Effective hole mass of Mo2SeS3 (C2/m) as a function of biaxial strain in the (100) plane

For Mo2SeS3 (C2/m), the effective hole mass should be 0.797 mₑ, within 0.010 mₑ. Which biaxial strain in the (100) plane gives this? LDA calculations in CP2K are used to find out. Before these calculations, the structures were relaxed with PBE+D3(BJ). We can run the calculation at -0.8, 0, +0.8 and +1.6 % only.

At -0.8 %, the first run gives 0.817 mₑ.

The first run sat at an end of the range. Its value was too high. So only the settings on one side are left. We try 0 % next and get 0.766 mₑ.

No setting meets the target. The settings -0.8 % and 0 % are neighbours, and 0.797 mₑ lies between their results. Neither is close enough. The nearest is -0.8 %, which gives 0.817 mₑ. Linear interpolation puts the target at about -0.49 %.